**Which pressure gives In2SbAs (P3m1) the volume per atom I wanted**

To find the pressure that brings the volume per atom of In2SbAs (P3m1) to 29.874 Å³ (within 0.100 Å³), I ran a series of AM05 calculations in VASP. Runs are only possible at 0, 1.5, 3 and 4.5 GPa, so I'll stick to those.

I started at 0 GPa and got 31.644 Å³. The current value is too high. I went to 1.5 GPa because pressure lowers the volume per atom, and that run returned 30.689 Å³. From a linear estimate on the last two runs, the target should be at about 2.8 GPa. I went with 3 GPa, the nearest option, and it gives 29.875 Å³. This is close enough to 29.874 Å³, so no further runs were needed.